To find which of 10 crystals of the CsCl type has a Drude plasma energy of 5.97 eV within 0.10 eV, I calculated the candidates one by one using GPAW at the PBEsol level. The Fermi velocity of each candidate is known from earlier calculations and is listed in the following table.

| candidate | mean Fermi velocity (×10⁵ m/s) |
|---|---|
| ScAg | 4.490 |
| NbMo | 8.494 |
| SrLi | 4.988 |
| YCu | 5.811 |
| LuAu | 7.355 |
| MnIr | 3.423 |
| NiRu | 4.227 |
| MgAg | 12.709 |
| NbW | 8.256 |
| MgTl | 13.420 |

Earlier results show a tendency among crystals of the CsCl type: a higher Fermi velocity mostly goes with a higher Drude plasma energy. This served as a guide for the choice. A first calculation for MnIr gave 5.45 eV. This is too low, so I turned to a crystal with a higher Fermi velocity: ScAg, whose Fermi velocity is 4.490 ×10⁵ m/s. It gave 5.05 eV. ScAg did not follow the expected trend, and its result lies further from the target. Factors other than the Fermi velocity evidently play a part. To bring the value up, I chose YCu, whose Fermi velocity is higher at 5.811 ×10⁵ m/s. Its result was 5.23 eV. With the result too low, a higher Fermi velocity was called for, and LuAu (7.355 ×10⁵ m/s) came next, giving 5.92 eV. With this result inside the tolerance, this crystal is the one sought, found after four runs.